## A screen of crystals that contain germanium for a chosen effective hole mass

The aim was to identify which of 13 crystals that contain germanium had an effective hole mass of 0.40 mₑ within 0.10 mₑ. Candidates were calculated one after the other with r2SCAN in VASP 6.6.1.

For each candidate, the minimum direct gap had been obtained in earlier calculations. These values are shown below.

| candidate | structure | minimum direct gap (eV) |
|---|---|---|
| Si5Ge3Sn2 | Cm | 0.560 |
| HfGeO4 | P2_1/c | 3.311 |
| ZrHfGe2O6 | P4mm | 2.182 |
| ZnGeN2 | R-3m | 1.544 |
| GeBi2Te2S2 | Cm | 0.448 |
| GeO2 | P4_12_12 | 4.135 |
| Ca3GeSe4 | Pmmm | 1.623 |
| Mg2Ge2N3Cl3 | R3 | 2.234 |
| HfSi2GeO8 | C2/m | 4.115 |
| CaGe6N8 | Imm2 | 3.669 |
| MgCu2GeSe2S2 | C2 | 0.803 |
| Hf2SiGeO8 | Imm2 | 3.156 |
| Y2Ge2O7 | C2/m | 4.695 |

For crystals that contain germanium, earlier results indicated that the effective hole mass was mostly larger when the minimum direct gap was larger. The choice of candidates followed this trend. The first candidate was ZnGeN2, with a calculated effective hole mass of 0.63 mₑ. The value lay above the target, and the search moved to a smaller minimum direct gap. The candidate MgCu2GeSe2S2, with a minimum direct gap of 0.803 eV, gave 0.41 mₑ. The result met the target of 0.40 mₑ within the tolerance, and this crystal was taken as the one sought.